This search varies the biaxial strain in the (10-10) plane for RbSbF6 (R-3). The target volume per atom is 16.305 Å³, within 0.060 Å³. Each run is a calculation with PBEsol in VASP 6.6.1. Runs are possible only at -2.4, -1.2, 0, +1.2 and +2.4 %.

Start at 0 %. The run gives 16.489 Å³. The value so far is too high. Since stretching a crystal usually gives it more volume, the next setting is −1.2 %. It gives 16.201 Å³. The target 16.305 Å³ falls between two neighbouring settings, −1.2 % and 0 %. Neither result is within the tolerance. The search stops here. The nearest result comes from −1.2 % and is 16.201 Å³. Interpolating linearly, the target would be reached at about −0.8 %.